**How I found the share of Se replaced by S for a chosen density in Na6ZnSe4 (P6_3mc)**

At what share of Se replaced by S does Na6ZnSe4 (P6_3mc) reach a density of 2.271 g/cm³, within 0.040 g/cm³? I worked it out with PET-OMat-S calculations in UPET 0.3.1. For this I'm restricted to runs at 0, 25, 50, 87.5 and 100 %.

My first run was at 87.5 %, which gives 2.400 g/cm³. The value is above the target, and with a single point I can't tell the direction, so I tried 50 % next, which gives 2.738 g/cm³.

The change moved away from the target, so the next run was at 100 %, in the other direction, which gives 2.276 g/cm³. That meets the target within the tolerance, after three runs.